### Finding the biaxial strain in the (0001) plane at which C (R-3m) reaches a target mean nearest-neighbour distance

To determine at which biaxial strain in the (0001) plane the mean nearest-neighbour distance of C (R-3m) comes to 1.3819 Å (within 0.0030 Å), we performed a series of rev-vdW-DF2 calculations with Quantum ESPRESSO. Runs can be carried out only at -4.5, -3, -1.5 and 0 %, with no intermediate settings.

A first calculation at 0 % gives a value of 1.4232 Å.

It is known that stretching a crystal usually moves its atoms apart. As the value reached so far is too high, the search moves to the side this points to, where -3 % gives 1.3805 Å. Since this is within the tolerance, the search is complete after two runs.